## The biaxial strain in the (0001) plane that gives Li2NbBiO6 (R3) a chosen volume per atom

This entry records a search for the biaxial strain in the (0001) plane at which Li2NbBiO6 (R3) attains a volume per atom of 13.181 Å³ to within 0.040 Å³, using MACE-MPA-0 in MACE 0.3.16. For this question the available runs cover 0, +1.2, +2.4 and +3.6 % only.

The first run, at 0 %, gives 12.443 Å³. So far the result is too low. It is known that stretching a crystal usually gives it more volume, so +1.2 % is the natural next step, and it gives 12.680 Å³.

By a linear estimate from the last two runs, the target should lie near +3.7 %. Using the closest available setting, +3.6 %, gives 13.166 Å³. The value is close enough to the target of 13.181 Å³, which ends the search after three runs.